Using the unnamed code at the LDA level, we searched for the pressure giving GaN (zinc blende) a band gap of 1.98 eV, within 0.01 eV. Only -2, -1, 0, 0.9, 2.1, 4.5, 9, 15, 22.5 and 30 GPa can be used as settings for the runs.

At 0 GPa the result is 1.96 eV. The value is below the target. With only one point the direction is unclear, so a second run at 0.9 GPa was made, giving 1.98 eV. That meets the tolerance, and the search finishes after two runs.